Sought: a crystal among 11 crystals that contain arsenic whose mean nearest-neighbour distance is 2.5806 Å, within 0.0300 Å. The mean nearest-neighbour distance is obtained with PBE+D3 in CP2K, for one candidate at a time. The following table gives the known mean atomic mass of each candidate.

```json
[
  {"candidate": "Ca4SnAs (I4mm)", "mean atomic mass (u)": 58.99},
  {"candidate": "AlIn2AsP2 (I-4m2)", "mean atomic mass (u)": 65.58},
  {"candidate": "CuAsBr4 (C2/m)", "mean atomic mass (u)": 76.35},
  {"candidate": "Ga2BSbAs2 (Cm)", "mean atomic mass (u)": 70.31},
  {"candidate": "Ga2AsN (R3m)", "mean atomic mass (u)": 57.09},
  {"candidate": "Al2GaBAs4 (Cm)", "mean atomic mass (u)": 54.27},
  {"candidate": "AlIn3SbAs3 (P3m1)", "mean atomic mass (u)": 89.75},
  {"candidate": "In6Sb5As (Cm)", "mean atomic mass (u)": 114.39},
  {"candidate": "AlGa2SbAs2 (Cm)", "mean atomic mass (u)": 73.01},
  {"candidate": "GaAlAs2 (P4/mmm)", "mean atomic mass (u)": 61.64},
  {"candidate": "AsHS3 (R-3)", "mean atomic mass (u)": 34.42}
]
```

Earlier results for crystals that contain arsenic show that those with a higher mean atomic mass mostly have a larger mean nearest-neighbour distance. This was used to guide the choice of candidates.

The first candidate is Ga2BSbAs2, and its mean nearest-neighbour distance comes out as 2.2744 Å. Since the value is too low, a candidate with a higher mean atomic mass is chosen. CuAsBr4 (76.35 u) gives 2.6524 Å. The straight line through the two latest results indicates a mean atomic mass of about 75.20 u. Among those left, AlGa2SbAs2, at 73.01 u, is nearest. It yields 2.5066 Å. The search was stopped after three runs. A mean atomic mass between 73.01 u and 76.35 u is expected for the wanted crystal, as inferred from the results collected and from the rule followed in the search. None of the candidates left untried lies in that interval. Of the crystals computed, CuAsBr4 came closest, with 2.6524 Å.